SnPbCl4 (R-3m): finding the biaxial strain in the (11-20) plane that gives a chosen band gap

For SnPbCl4 (R-3m), the band gap depends on the biaxial strain in the (11-20) plane. Runs with LDA in GPAW 26.7.0 are used to find where it equals 2.774 eV, within 0.008 eV. The crystal structures had been relaxed beforehand with a different method, PBE. Runs are possible at -3.6, -2.4, -1.2 and 0 % and at no other setting.

We begin at -2.4 %. The result is 2.728 eV. The first result is too low. A second run at 0 % is needed to see the trend, and it gives 2.832 eV.

A linear estimate from the last two runs puts the target near -1.3 %. We run at -1.2 %, the closest available setting, and obtain 2.775 eV. The result falls within the tolerance around the target. The search is complete after three runs.